We want the biaxial strain in the (001) plane at which BaAsF (Cmcm) has a density of 5.45 g/cm³, to within 0.02 g/cm³. To find it we run PBEsol in the unnamed plane-wave code at several settings. The setup allows runs at -2, -1, 0, +1 and +2 % and at nothing in between.

We start at −1 % and get 5.62 g/cm³.

Our last value was too high, and since stretching a crystal usually lowers its density, we know where to look next. The run at 0 % gives 5.53 g/cm³.

A straight line through the last two runs reaches the target at about +0.9 %. The nearest setting we can use is +1 %, and it gives 5.44 g/cm³.

That meets the target of 5.45 g/cm³ within the tolerance, so no further runs are needed.